I wanted to find the biaxial strain in the (0001) plane at which the density of ZrO (P-62m) reaches 6.488 g/cm³, within 0.007 g/cm³, using BLYP calculations in SIESTA 5.4.2. The available settings are limited to 0, +0.5, +1 and +1.5 %, and I have no runs at any other value.

Starting point: 0 %, result 6.550 g/cm³.
At this point the result is too high. I know that stretching a crystal usually lowers its density, so the next setting to try is +0.5 %. It gave 6.511 g/cm³.
The linear estimate from the two latest runs is +0.79 %. Taking the nearest setting, +1 %, I obtained 6.474 g/cm³.
This search stops without a setting that meets the tolerance. The target of 6.488 g/cm³ falls between the results of the adjacent settings +0.5 % and +1 %, and neither is close enough. The best available is +1 %, which gave 6.474 g/cm³. A linear estimate between them places the target at about +0.81 %.